Calculations with revPBE in Quantum ESPRESSO were used to establish the pressure at which InAlN2 (Pmn2_1) attained a band gap of 1.09 eV, with a tolerance of 0.01 eV. These calculations were performed on structures previously relaxed with PBE. The grid of settings comprised 0, 1.5, 3, 4.5 and 6 GPa only.

The initial setting was 0 GPa, giving 1.03 eV. Since the result from the extreme setting used first was too low, all remaining candidates lay on one side of it. The run with 3 GPa followed and yielded 1.09 eV. This lay close enough to the target of 1.09 eV, and the search stopped after two runs.